Screening crystals that contain tin for a target formation energy

Which of 11 crystals that contain tin has a formation energy of -0.5532 eV/atom, within 0.1000 eV/atom? To find out, we calculate the formation energy of one candidate after another with PBEsol in VASP.

Earlier calculations provide the volume per atom for every candidate, as summarised below.

```
candidate,structure,volume per atom (Å³)
ScAgSn,P-62m,20.66
SiSnC2,Pmm2,14.69
MgSiGeSnN4,Pm,12.62
Mn3Fe3Sn2,P4mm,13.31
Mg4HfSnO8,P2/m,11.18
Sn3As4,P6_3/m,31.65
Nb2VSnO8,Imm2,11.51
Hf2SnC,P6_3/mmc,16.93
GeSnS2,Cm,21.43
Zn2Cd2GeSnO8,Pmm2,12.32
Cd2Sn2TeSe3,P4/mmm,25.47
```

In earlier results for crystals that contain tin, crystals with a larger volume per atom were mostly found to have a higher formation energy. This is taken into account when selecting the next candidate.

The search begins with GeSnS2. Its calculated formation energy is -0.3544 eV/atom. Since the value is too high, the next candidate is ScAgSn, with a smaller volume per atom of 20.66 Å³. Its result is -0.5310 eV/atom. Since this is within the tolerance of the target, no further crystals need to be examined.